r2SCAN calculations in VASP, one candidate at a time, are used to find which of 9 crystals that contain tin reaches a minimum direct gap of 1.470 eV within 0.080 eV. Structures were relaxed beforehand with PBE.

For guidance, the mean atomic mass of each candidate is listed:

```
candidate,structure,mean atomic mass (u)
CdSnO3,Pnma,55.82
Sn2Pb3SeS4,Cm,106.62
Rb2SnI3Br3,Fmm2,101.12
Ti2SnPbO6,R32,51.76
CdSnO2,I4mm,65.78
Si2Ge3SnN8,Pm,36.06
GeSnTeS,R3m,87.75
RbNaSn2I6,P4/mmm,110.73
BaZrSnPbO6,P4mm,65.05
```

Among crystals that contain tin, a higher mean atomic mass has mostly gone with a smaller minimum direct gap in earlier results, and this guides the search.

For GeSnTeS, the first candidate, the minimum direct gap is 0.550 eV.

The result falls short of the target. Next is Ti2SnPbO6, with a lower mean atomic mass of 51.76 u, which yields 1.351 eV.

Since the value lies below the target, we turn to Si2Ge3SnN8, whose mean atomic mass is lower at 36.06 u. It gives 2.556 eV.

The search ends without a match. The results so far and the guiding rule place the wanted mean atomic mass between 36.06 u and 51.76 u, but no untried candidate falls in this interval. The closest result is that of Ti2SnPbO6, at 1.351 eV.